Question: what pressure gives CsPbI3 (cubic perovskite) a volume per atom of 46.765 Å³, within 0.200 Å³? The runs below use PBEsol as implemented in VASP. Available settings: 0, 0.5, 1 and 2 GPa. Calculations at other settings are not possible.

Starting at 0 GPa, I get 49.100 Å³. My current result is too high, and pressure lowers the volume per atom. I therefore chose 0.5 GPa and obtained 47.787 Å³. A linear estimate from the two latest runs gives about 0.89 GPa. The closest setting I can use is 1 GPa. It gives 46.636 Å³. The value is close enough to 46.765 Å³, so I end the search after three runs.